Here's a search for the biaxial strain in its plane at which CuTe (single layer) has a maximum zone-centre phonon frequency without LO shift of 206.28 cm⁻¹ (tolerance 0.60 cm⁻¹). All runs are PBEsol, done in GPAW. We can only run at 0, +0.5, +1 and +1.5 %, which means the closest match among those is the best we can report.

First run: 0 %, giving 218.78 cm⁻¹. That first value was too high, and because it came from the setting at the edge of the range, there's just one direction left to try. +1 % came next and gave 210.62 cm⁻¹. From the last two runs, a linear estimate gives about +1.53 %. The next run is at +1.5 %, the closest setting available, and it gives 206.56 cm⁻¹. This one is inside the tolerance, which ends the search.